At which pressure does the c-axis Drude plasma energy of OsO2 (rutile) come to 3.42 eV, within 0.01 eV? This is answered with PBEsol in the unnamed plane-wave code. The calculations cover only the settings 0, 5, 10 and 15 GPa.

At 0 GPa, the first run gives 3.37 eV. Too low a result at the end of the range leaves only one direction open. The first run gave such a result. The next run therefore uses 10 GPa. It yields 3.46 eV. By a linear estimate from the last two runs, the target lies at about 5.6 GPa. The next run is at 5 GPa, the closest setting. It gives 3.42 eV. That is within the tolerance, so no further run is needed.